## Picking a candidate from crystals that contain tin by transverse speed of sound

We are looking among 10 crystals that contain tin for one with a transverse speed of sound of 2.644 km/s, give or take 0.100 km/s. Candidates are calculated one by one with GFN1-xTB in tblite 0.8.0. For each candidate, the volume per atom from earlier calculations is listed below.

```
candidate   structure  volume per atom (Å³)
Si3SnC4          Pmm2                11.694
Si3Ge5Sn2         R3m                25.125
SiSn5           P-3m1                31.911
Ga4SnO8          C2/m                11.528
SiGe2Sn3           Cm                27.867
Si4Ge3Sn        P-43m                23.982
Si4GeSn          Pmma                23.809
Si9Ge2Sn         Fmm2                24.182
Ga8GeSnO16        P-1                11.527
Si4SnC5           I-4                11.587
```

Earlier work on crystals that contain tin gives a useful rule of thumb: larger volume per atom, mostly lower transverse speed of sound. That is what steers the next pick. First up is Si3SnC4, with a transverse speed of sound of 5.143 km/s. Since the value is too high, we try SiGe2Sn3, which has a larger volume per atom of 27.867 Å³. Result: 2.010 km/s. Linear estimate from the last two results: a volume per atom of about 24.594 Å³. Among the candidates left, Si9Ge2Sn is closest (24.182 Å³) and gives 3.183 km/s. A linear estimate from the last two points lands at about 25.875 Å³ for volume per atom. The closest remaining candidate is Si3Ge5Sn2 (25.125 Å³), which gives 2.571 km/s. This is the crystal we were looking for, so the search stops after four runs.